We want a crystal among 17 crystals of space group Pc whose transverse speed of sound is 3.21 km/s to within 0.10 km/s. Each candidate is calculated separately with SevenNet-0 in SevenNet.

From earlier calculations, the candidates have the following mean nearest-neighbour distances:

```
candidate    mean nearest-neighbour distance (Å)
Cd2SiGeN4                                  1.920
SnSiO4                                     1.741
HfWO4                                      2.083
TaNbN2                                     2.229
Zn2SiGeN4                                  1.862
Mg2SiGeN4                                  1.870
Li2MgSnSe3S                                2.489
Li2Ga2S3O                                  2.078
In4Sb2AsP                                  2.676
HfGeO4                                     1.885
HfCd2SiN4                                  1.965
HfNbO4                                     2.086
HfTiSe4                                    2.562
Li2MgSnSe4                                 2.559
HfVO4                                      1.938
Mg2SiSnN4                                  1.884
ScTaO4                                     2.004
```

Earlier calculations on crystals of space group Pc show mean nearest-neighbour distances and transverse speeds of sound mostly moving in opposite directions: a larger mean nearest-neighbour distance tends to come with a lower transverse speed of sound. The search relies on this. The first calculation, for Li2Ga2S3O, gives a transverse speed of sound of 2.63 km/s. The last result is below the target, so Mg2SiSnN4 follows, whose mean nearest-neighbour distance of 1.884 Å is smaller. It yields 4.19 km/s. A linear estimate from the last two results places the target near a mean nearest-neighbour distance of 2.006 Å. The closest candidate left is ScTaO4, at 2.004 Å, which yields 3.28 km/s. This crystal is the match, and the search concludes.